This search fixes the strain along [001] under uniaxial stress for which Si2GeO6 (C222) reaches a band gap of 4.56 eV, give or take 0.01 eV. Calculations: BLYP, SIESTA. The structures come from an earlier relaxation with PBEsol, a different method from the one used here. The only settings we can calculate are 0, +1, +2 and +3 %.

The run at 0 % gives 4.59 eV. The first run sits at an end of the available settings and comes out too high. That leaves settings on one side only. Next is +1 %, which gives 4.56 eV. This meets the target of 4.56 eV, so no further runs are needed.